This workflow looks for the biaxial strain in the (100) plane that brings the density of states at the Fermi level of InTlAsBr (Fmmm) to 0.26 states/eV per atom, allowing a deviation of 0.01 states/eV per atom, and answers the question with rVV10 calculations in VASP. Before these calculations, the crystal structures had been relaxed with a different method, PBEsol. Runs are possible only at the following settings: -2, -1, 0, +1 and +2 %.

At 0 %, the starting point, the result is 0.23 states/eV per atom. The value lies below the target. Since one run alone does not reveal the direction, a second run is made at +2 %, which gives 0.18 states/eV per atom. A straight line through the last two runs reaches the target at about -1.2 %. The nearest available setting is -1 %, which gives 0.26 states/eV per atom. The result is within the tolerance, so the workflow accepts it and stops the search.